The question is which biaxial strain in the (0001) plane brings the band gap of WMoSe4 (P-6m2) to 1.265 eV, within 0.007 eV. Runs with HSE06 in PySCF are used to find it. Before these calculations, all structures were relaxed with PBE+D3(BJ). Runs could be carried out at -1.2, 0, +1.2 and +2.4 % and at no other setting.

The initial setting is +1.2 %. It gives 1.213 eV.

This value is too low. A single run does not show which way to go, so a second run is made at +2.4 %. It gives 1.125 eV.

Drawing a straight line through the last two points places the target near +0.5 %. At 0 %, the nearest setting, the result is 1.232 eV.

A linear estimate puts the target at roughly −0.7 %. The nearest setting, −1.2 %, gives 1.262 eV.

This result lies within the tolerance, so the search ends here.